We want the biaxial strain in its plane at which SnPbI6 (single layer) has a minimum direct gap of 1.873 eV. A deviation of up to 0.020 eV is acceptable. The calculations use GLLB-SC in GPAW. These calculations use structures that were relaxed with PBEsol. Only the settings 0, +1.2, +2.4 and +4.8 % are open to us.

First run: at +2.4 %, the result is 1.999 eV.

The value lies above the target. One point does not fix the direction. So we try 0 % next, which gives 1.814 eV.

A linear estimate from the last two runs points to about +0.8 %. The closest setting we can use is +1.2 %. The result there is 1.908 eV.

The search ends without a match. Settings 0 % and +1.2 % sit next to each other. Their results enclose 1.873 eV. Neither is close enough. The best run is +1.2 %, giving 1.908 eV. A linear estimate places the target at about +0.8 %.